How to tune the mean nearest-neighbour distance of GeSiC2 (R3m) through the biaxial strain in the (0001) plane

Here we search for the biaxial strain in the (0001) plane that gives GeSiC2 (R3m) a mean nearest-neighbour distance of 1.811 Å, to within 0.001 Å. The calculations are done with GFN1-xTB, using tblite. Before we look for an answer, keep in mind that calculations can only be run at a fixed set of settings, namely 0, +0.8, +1.6 and +2.4 %.

As a starting point we choose 0 %, and the calculation gives 1.794 Å. The value so far is too low. We know that stretching a crystal usually moves its atoms apart, so the next setting should lie on the side this points to. We try +1.6 %, which gives 1.806 Å. A linear estimate from the last two runs puts the target at about +2.27 %. The nearest setting we can use is +2.4 %, which gives 1.811 Å. This is close enough to the target of 1.811 Å, so the search ends after three runs.